The task is to find the thickness of a film with (11-20) faces that brings the ionisation energy of InAlSb2 (R3m) to 4.69 eV, within 0.01 eV. Each run uses PBE in VASP. Runs are possible at 4.5, 6.8, 9.1 and 11.4 Å only.

A first run at 4.5 Å returns 4.98 eV. The first result, from a setting at the end of the range, lies above the target. The remaining settings all lie on one side, and the search picks 9.1 Å from them. This run returns 4.74 eV. The direction is right, the step too small. The next run, at 11.4 Å, gives 4.69 eV. The value falls within the tolerance of the target, which ends the search.